In this section I look for the pressure that brings the c-axis product of resistivity and mean free path of MoSi2 (I4/mmm) to 37.4 ×10⁻¹⁶ Ω m², within 0.2 ×10⁻¹⁶ Ω m², with calculations done in VASP at the PBEsol level. Only the settings 0, 3, 6 and 12 GPa were available for the runs.

Starting at 0 GPa, the calculation returns 42.0 ×10⁻¹⁶ Ω m². Run one used an end setting and came out too high. That leaves settings on one side only. Next is 3 GPa, which gives 40.6 ×10⁻¹⁶ Ω m². From a linear estimate based on the last two runs, the target should be reached at about 9.9 GPa. Running at the nearest available setting, 12 GPa, gives 37.3 ×10⁻¹⁶ Ω m². This is close enough to the target of 37.4 ×10⁻¹⁶ Ω m², so the search ended after three runs.

The table below lists all of the runs described above, in the order in which they were carried out.

```
pressure (GPa)	c-axis product of resistivity and mean free path (×10⁻¹⁶ Ω m²)
0	42.0
3	40.6
12	37.3
```